The question here is which share of Ni replaced by Co brings the formation energy of LaNi5 (P6/mmm) to −0.076 eV/atom, with a tolerance of 0.010 eV/atom. The runs were done with PBEsol in GPAW. Only the settings 0, 20, 60, 80 and 100 % are available for runs.

Our first run is at 0 %. It yields −0.265 eV/atom. Since the first run already used a setting at the edge of the range and gave too low a value, only one direction is left. The run with 20 % gives −0.197 eV/atom. A linear estimate from the last two runs puts the target near 56 %. We run at 60 %, the closest setting available, and get −0.074 eV/atom. This is within the tolerance, so the search ends here.